Among 13 crystals that contain aluminium, I looked for one with a formation energy of -0.69 eV/atom, within 0.10 eV/atom, calculating the formation energy with LDA in VASP for one candidate at a time. As a starting point, here are the volumes per atom of the candidates from earlier calculations.

```
candidate    structure  volume per atom (Å³)
Al2CuRh         P4/mmm                12.746
Al3In3SbP5          Cm                23.662
AlMoO4            Cmmm                 9.635
AlGaIn2N4        P-4m2                12.740
AlGaS3             R3c                17.153
MgAl2        CdI2 type                17.716
Al3In3As2N4       P3m1                16.325
TaAlCoAg         F-43m                14.278
AlGa2InP4           Pm                21.011
YSc2AlN4        P4/mmm                11.252
TiTaAl2         P4/mmm                15.704
MgAlGa3CdO8        R3m                10.472
Al2Ga4Sb3P3      P-4m2                23.719
```

In earlier results for crystals that contain aluminium, the volumes per atom and formation energies mostly rise together, a larger volume per atom going with a higher formation energy. I used this when choosing among the candidates.

1. I began with YSc2AlN4, whose formation energy came out as -1.93 eV/atom.
2. As the value was too low, I moved to MgAl2, whose volume per atom of 17.716 Å³ is larger. It gave 0.02 eV/atom.
3. A straight line through the last two results puts the target at a volume per atom of about 15.362 Å³. Of the candidates left, TiTaAl2 comes nearest, at 15.704 Å³, and it gave -0.33 eV/atom.
4. Joining the last two results by a straight line suggests a volume per atom of about 13.635 Å³. I took TaAlCoAg (14.278 Å³), the nearest of those left, and obtained -0.04 eV/atom.
5. With TaAlCoAg the result moved the wrong way, contrary to expectation from the volume per atom. Other factors evidently play a part, and I carried on with the search. As the value was too high, I moved to AlGaIn2N4, whose volume per atom of 12.740 Å³ is smaller. It gave -0.68 eV/atom.

This is the crystal sought. The search took five runs in total.